Target: a band gap of 1.262 eV for Ga2InP3 (Imm2), with a tolerance of 0.008 eV. We vary the biaxial strain in the (001) plane and calculate each case with PBEsol in ABINIT. The settings we can actually compute are -2, -1, 0, +1 and +2 %, and no others.

The first calculation is at 0 %, and it gives 1.207 eV. Too low, and with a single point the direction is unclear. A second run at +1 % gives 1.168 eV. Drawing a line through the last two points puts the target near −1.4 %. We take −1 %, the closest option, and get 1.241 eV. From the last two runs, a straight line gives about −1.6 %. Closest available is −2 %, which gives 1.261 eV. That is inside the tolerance. No further runs are needed.